For ZnBe5Cd3Hg3S12 (P31m), the biaxial strain in the (0001) plane was sought at which the minimum direct gap equals 0.72 eV, within 0.02 eV. The answer was obtained from r2SCAN calculations in VASP. Only -4.5, -3, -1.5 and 0 % are available as settings for these runs.

The first run, at 0 %, gave 1.20 eV. Since the first run already used an extreme setting and its value came out too high, the search could only continue in one direction. The next run was made at -3 %, which gave 0.93 eV. A linear estimate from the last two runs puts the target at about -5.3 %, so the nearest setting available, -4.5 %, was used next. It gave 0.73 eV. The tolerance is met by this value, so the search was concluded.

For reference, the runs are collected in the table below, in order of execution.

\begin{tabular}{lr}
\hline
strain (\%) & minimum direct gap (eV) \\
\hline
0 & 1.20 \\
-3 & 0.93 \\
-4.5 & 0.73 \\
\hline
\end{tabular}